We want the mean nearest-neighbour distance of AlRu (CsCl type) to be 2.515 Å, within 0.005 Å. The question is which share of Ru replaced by Ni gives this. Calculations with PBEsol in VASP answer it. Calculations are available only at 0, 33.3, 66.7 and 100 %.

The first run is at 100 %. It gives 2.479 Å. The first run used a setting at one end of the range, and its value is too low. Only settings on one side remain. The next run uses 66.7 %. It gives 2.500 Å. By a linear estimate, the target is reached at about 43 %. We take 33.3 %, the nearest setting. The run gives 2.517 Å. The result lies within the tolerance. We are done after three runs.